Locating a target volume per atom among crystals that contain boron

To identify which of 11 crystals that contain boron reaches a volume per atom of 9.75 Å³, within 0.30 Å³, the candidates are calculated in turn with RPBE+D4 in VASP 6.6.1. Known values of the mean atomic mass are given for all candidates in the following table.

```
candidate,structure,mean atomic mass (u)
BN,wurtzite,12.41
BN,P6_3/mmc,12.41
BAs,P4/mmm,42.87
MgB2,P6/mmm,15.31
BN,R3m,12.41
ZrB2,P6/mmm,37.61
HfB2,P6/mmm,66.70
TiB2,P6/mmm,23.16
HfB,rock salt,94.65
BN,zinc blende,12.41
BP,zinc blende,20.89
```

Among crystals that contain boron, a larger volume per atom is mostly seen where the mean atomic mass is higher, according to earlier results. This guides the selection. A volume per atom of 8.29 Å³ is obtained for the first candidate, BN (R3m). This is too low, so a crystal with a higher mean atomic mass is taken next: TiB2, with 23.16 u. It gives 8.14 Å³. The value obtained for TiB2 does not follow the expected tendency and moves away from the target. The mean atomic mass alone is thus not decisive, and the search proceeds. As the value is too low, ZrB2 is calculated next, its mean atomic mass being higher at 37.61 u. The result is 9.91 Å³. The target value of 9.75 Å³ is reached with this crystal, after three runs in total.